# The biaxial strain in its plane that gives WMo3S8 (single layer) a chosen mean nearest-neighbour distance

At which biaxial strain in its plane does the mean nearest-neighbour distance of WMo3S8 (single layer) reach 2.412 Å? A deviation of 0.001 Å is allowed. The runs use PBE in GPAW. The settings at which a calculation may be performed are restricted to 0, +0.8, +1.6 and +3.2 %.

The search begins at +1.6 %. There the value is 2.423 Å.
So far the result was too high. It is known that stretching a crystal usually moves its atoms apart. That pointed to +0.8 % as the next setting. The run gave 2.418 Å.
A linear estimate puts the target near -0.16 %. The nearest setting available is 0 %. There the result is 2.412 Å.
The target is met within the tolerance. That ends the search after three runs.